The mean nearest-neighbour distance of crystals of two elements compared with a target value

Using PET-OMAD-S in UPET, we calculate the mean nearest-neighbour distance of 11 crystals of two elements one by one until one reaches 3.057 Å, within 0.030 Å.

The following table gives the known mean atomic mass of every candidate.

| candidate | structure | mean atomic mass (u) |
|---|---|---|
| SiSn | C2/c | 73 |
| SbTe | rock salt | 125 |
| Hg2Ge | antifluorite | 158 |
| LaZn | CsCl type | 102 |
| Si2Ge | Cm | 43 |
| TiMo2 | Fmmm | 80 |
| SrBi | Cmcm | 148 |
| NaHg | Cmcm | 112 |
| HfNi2 | cubic Laves | 99 |
| VCr | CsCl type | 51 |
| Si2Sn | P-3m1 | 58 |

To choose among the candidates, we use what earlier results for crystals of two elements show: a higher mean atomic mass mostly comes with a larger mean nearest-neighbour distance.

For SiSn, the first candidate, the calculated mean nearest-neighbour distance is 2.479 Å.

The result falls short, and the next choice is SbTe, whose mean atomic mass of 125 u is higher. It yields 3.111 Å.

A straight line through the last two results puts the target at a mean atomic mass of about 121 u. Of the candidates left, NaHg comes nearest (112 u), and it gives 3.060 Å.

This is close enough to 3.057 Å, so this crystal is the answer to the search.